At what share of Zn replaced by Mg does the density of Zn5CdSe6 (P3m1) reach 4.182 g/cm³, within 0.090 g/cm³? We answer this with LDA calculations in VASP 6.6.1. We can carry out calculations at 0, 20, 60, 80 and 100 %, and at no other settings.

We started at 100 %, which gives 3.805 g/cm³.

Starting from an extreme setting gave a value below the target. That leaves only the settings on one side, and 80 % comes next, at 4.128 g/cm³. That falls within the tolerance, which ends the search after two runs.